This section determines, by calculation with LDA in GPAW, the pressure that gives VCoSe4 (Cmmm) a density of states near the Fermi level of 0.731 states/eV per atom to within 0.006 states/eV per atom. At settings other than 0, 2.5, 5, 7.5 and 10 GPa, no runs could be done.

The search begins at 10 GPa, where the result is 0.679 states/eV per atom. The first run was made at one end of the available range of settings, and its value was too low. Only settings on one side therefore remain, and the next run, at 7.5 GPa, gives 0.703 states/eV per atom. A straight line fitted through the two latest points meets the target near 4.6 GPa. The closest setting available, 5 GPa, yields 0.729 states/eV per atom. This lies within the tolerance, and the search ends after three runs.